Task: find the strain along [100] under uniaxial stress at which AlGa5As3P3 (Cm) has a transverse strain of 0.63 %, give or take 0.06 %. Each run uses PBEsol in the unnamed plane-wave code. We can only run the calculations at -2, -1, +1 and +2 %.

A first calculation at −1 % gives 0.31 %. The result so far is too low. Physics gives a guide here: a crystal that is stretched in one direction usually shrinks across it. Following it, we choose −2 % and obtain 0.63 %. That lies within the tolerance. The search is complete after two runs.